To locate the biaxial strain in the (11-20) plane that brings the Fermi velocity of NbN (NiAs type) to 4.34 ×10⁵ m/s (tolerance 0.01 ×10⁵ m/s), we carried out a series of SCAN calculations with VASP 6.6.1. Calculations are available only at the following settings: -0.5, 0, +0.5 and +1 %.

The first setting, 0 %, gives a value of 4.52 ×10⁵ m/s.

The result is too high. Because one run does not reveal the trend, a further calculation at +0.5 % was carried out, giving 4.42 ×10⁵ m/s.

From a linear estimate based on the last two runs, the target should be reached near +0.90 %. The run at +1 %, the nearest available setting, gives 4.34 ×10⁵ m/s.

With the target of 4.34 ×10⁵ m/s reproduced within the tolerance, the search is complete.